### Locating a crystal with a chosen volume per atom among crystals of space group Cm

The question here is which of 12 crystals of space group Cm has a volume per atom of 12.409 Å³ to within 0.400 Å³. We calculate the volume per atom candidate by candidate with PBE, using the unnamed plane-wave code.

The table below gives the mean atomic mass of each candidate, which is known beforehand.

```
candidate,mean atomic mass (u)
Al2BN3,18
Ti3NbSi8,38
Co5Pd3Si8,52
AlGaIn3P3N2,56
Al3Cu4AgPt2,83
ScAlN2,25
AlGaIn2S6,52
CaZn4CdO6,43
NiCuAgPd,84
Li4Nb3Mn3Te2O16,35
K4Na2Al2As3P,43
Ga3InP4,56
```

Earlier results for crystals of space group Cm show that those with a higher mean atomic mass mostly have a larger volume per atom, and we use this to guide the choice among them. The first candidate is K4Na2Al2As3P, with a volume per atom of 27.431 Å³. Since the value is too high, the next candidate should have a lower mean atomic mass. We chose Al2BN3, with 18 u, and found 8.991 Å³. A straight line through the last two results puts the target at a mean atomic mass of about 23 u. Of the candidates left, ScAlN2 comes nearest, with 25 u, and it gives 12.338 Å³. This meets the target of 12.409 Å³ within the tolerance, so the search ends with this crystal.